At which biaxial strain in the (001) plane does the volume per atom of TiAl6Mo (P4/mmm) reach 14.6 Å³, within 0.1 Å³? Calculations with PBEsol in GPAW 26.7.0 answer this. Runs are possible only at -3.6, -2.4, -1.2 and 0 %.

We begin at 0 % and get 15.1 Å³. So far the value is too high. Since stretching a crystal usually gives it more volume, we move to -1.2 %. The result is 14.8 Å³. From the last two runs, a straight line puts the target at about -2.0 %. The nearest setting is -2.4 %. There we get 14.6 Å³. That is close enough. The search took three runs.

For reference, the table below shows each run in turn.

```
strain (%)  volume per atom (Å³)
0                           15.1
-1.2                        14.8
-2.4                        14.6
```